**Tuning the mean nearest-neighbour distance of ZrO2 (fluorite) by pressure**

The question is which pressure brings the mean nearest-neighbour distance of ZrO2 (fluorite) to 2.193 Å, within 0.001 Å. It is answered by PBEsol calculations carried out with SIESTA. Runs are available at 0, 2.5, 5, 7.5 and 10 GPa and at no intermediate or further settings.

The run at 0 GPa is the first and gives 2.200 Å. So far the result is too high. From physics, pressure usually brings the atoms closer together. Accordingly, 2.5 GPa was run next, and it gave 2.193 Å. The result is within the tolerance, which ends the search. In total, two runs were needed.